The aim here is to find the pressure at which the band gap of Li4BrCl3 (R-3m) reaches 6.561 eV within 0.030 eV, using HSE06 calculations in VASP 6.6.1. The calculations start from structures that had already been relaxed with PBE. Runs are available at 0, 2, 4 and 8 GPa and at no other settings, which means the setting in question can only be one of these.

The search begins at 0 GPa, where the result is 6.297 eV. The first run sat at one end of the available settings, and its value came out too low. That left settings on one side only, so the search moved to 2 GPa, which gave 6.552 eV. Since the value is within the tolerance, the search ends at this run, having used two runs in total.